**Tuning the band gap of NaBiS2 (R-3m) through the thickness of a film with (11-20) faces**

It is to be determined at which thickness of a film with (11-20) faces a band gap of 2.2 eV ± 0.1 eV is obtained for NaBiS2 (R-3m). PBEsol calculations are run in GPAW 26.7.0 for this. Runs can be performed at the following settings only: 4, 8, 12 and 16.1 Å.

At 16.1 Å, a value of 1.4 eV is found in the first run. Too low a value was returned by the first run, made at an extreme setting. This left settings on a single side, of which 12 Å was taken next. It gave 1.6 eV. The last step went the right way but not far enough, so 8 Å is tried next. It gives 1.8 eV. The search is continued in the same direction, to 4 Å. This gives 2.3 eV. With this, the target of 2.2 eV is met within the tolerance, and the search is ended.

The runs are summarised below in the order in which they were made.

```
thickness (Å)  band gap (eV)
16.1                     1.4
12                       1.6
8                        1.8
4                        2.3
```